The task is to find, among 12 crystals that contain nitrogen, a crystal with an elastic constant C11 of 321 GPa, to within 9 GPa. Each candidate is calculated separately with SevenNet-l3i5 in SevenNet.

Earlier calculations give the formation energy of each candidate. The table below lists these values.

\begin{tabular}{lr}
\hline
candidate & formation energy (eV/atom) \\
\hline
SiGe5N8 (R-3m) & -0.14 \\
ScBN2 (R3m) & -0.79 \\
Ti2VCN2 (I4mm) & -1.26 \\
TaMoN2 (P-3m1) & -0.54 \\
NaAu2N (P4/mmm) & 0.31 \\
ZrCrN2 (P-6) & -0.63 \\
TaNbVN3 (P3m1) & -1.03 \\
Ge3Sn3N8 (P-6) & 0.12 \\
Ni2NCl (P4\_2) & 0.15 \\
InAlN2 (P3m1) & -0.58 \\
ZrMoN2 (P-6) & -0.83 \\
Ti2NbCr2N5 (R3m) & -1.05 \\
\hline
\end{tabular}

Among crystals that contain nitrogen, a higher formation energy has mostly gone with a lower elastic constant C11 in earlier results. This helps us decide which candidate to try.

First in line is Ge3Sn3N8. The calculated elastic constant C11 is 181 GPa. The value is below the target. We therefore choose ZrCrN2, which has a lower formation energy of -0.63 eV/atom, and obtain 325 GPa. This crystal meets the target of 321 GPa. The search took two runs.